Screening sheets that contain tellurium for a chosen value of ionisation energy

Which of these 12 sheets that contain tellurium has an ionisation energy of 5.42 eV, within 0.04 eV? I answered this with r2SCAN+rVV10 calculations in VASP 6.6.1, one candidate after another. The geometries come from an earlier relaxation with r2SCAN+D3(BJ).

For reference, here is the band gap of every candidate from earlier calculations.

| candidate | form | band gap (eV) |
|---|---|---|
| Al2GaTe3 | single layer | 1.99 |
| Sb6Te7Se2 | 2 layers | 0.60 |
| Bi2Te2S | parallel, Te over S | 0.88 |
| ThTe2I2 | 3 layers | 1.22 |
| Ga5InTe6 | single layer | 1.80 |
| InTeI | single layer | 1.65 |
| CrGeTe3 | single layer | 0.68 |
| ThTe3 | 2 layers | 0.84 |
| BiSbTeSe2 | single layer | 1.13 |
| TiGeTe6 | 2 layers | 0.50 |
| CdMoTeO6 | single layer | 3.56 |
| HgPbTe2 | single layer | 0.73 |

I rely on a trend seen in earlier results for sheets that contain tellurium: those with a larger band gap mostly have a higher ionisation energy.

Starting with CdMoTeO6, I obtain an ionisation energy of 8.31 eV. To bring the value down I go to a smaller band gap: HgPbTe2 at 0.73 eV gives 5.44 eV. I stopped here, since this crystal fits the target of 5.42 eV.